# Search among crystals that contain boron for a specified bulk modulus

Among 10 crystals that contain boron, one is sought whose bulk modulus equals 402.35 GPa to within 8.00 GPa. Calculations with LDA in VASP are made for a single candidate at a time. The formation energy of each candidate is known from earlier calculations and is listed below.

```
candidate          formation energy (eV/atom)
B3SbAsP (Imm2)                           0.06
TiB2 (P6/mmm)                           −1.14
BP (zinc blende)                        −0.45
TiV2B6 (R-3m)                           −0.91
MgTiB4 (P6/mmm)                         −0.63
BAs (zinc blende)                       −0.03
BN (zinc blende)                        −1.60
B3P2N (Cmcm)                            −0.35
LaSc3B (Pm-3m)                          −0.01
AlBSbN (R3m)                            −0.33
```

For crystals that contain boron, previous results indicate that the bulk modulus is mostly lower where the formation energy is higher, and the search makes use of this. Starting with B3SbAsP gives a bulk modulus of 140.22 GPa. Since the result is below the target, TiB2 is chosen next for its lower formation energy of −1.14 eV/atom. Its result is 280.30 GPa. With the value below the target, a candidate with a lower formation energy is needed, and BN (−1.60 eV/atom) gives 402.80 GPa. With this the search is complete after three runs: this is the crystal required.